It is to be determined at which strain along [100] under uniaxial stress the mean nearest-neighbour distance of Hf3Ti2NbN6 (Amm2) reaches 2.1420 Å, within 0.0009 Å. This is answered by calculations with PBEsol in VASP. Calculations can be performed only at 0, +1.5, +3 and +4.5 %.

The initial setting is 0 %, for which the calculation gives 2.1436 Å.

Because the first run was placed at the end of the available range and its value was too high, the search is restricted to the settings on one side. The next run uses +1.5 %, and 2.1392 Å is obtained. Neither 0 % nor +1.5 % gives a result within the tolerance, although the target of 2.1420 Å lies between their results and no setting exists between them. The nearest result is 2.1436 Å, obtained for 0 %. By straight-line interpolation, the target would be reached at about +0.5 %.